Finding the pressure that gives MgO (rock salt) a target shear modulus

We want to find the pressure that brings the shear modulus of MgO (rock salt) to 128.64 GPa, give or take 0.50 GPa, using PBEsol in Quantum ESPRESSO 7.5. Runs can be done at 0, 1.5, 3 and 4.5 GPa, but not at any setting in between or beyond.

We start at 4.5 GPa and get 135.18 GPa. The value from the first run, taken at one end of the settings, is too high. Settings on one side are all that is left to try. Next comes 3 GPa, giving 131.86 GPa. Drawing a straight line through the last two points puts the target near 1.5 GPa, so we run at 1.5 GPa, the closest setting available, and get 128.45 GPa. That is close enough to the target of 128.64 GPa, so the search ends after three runs.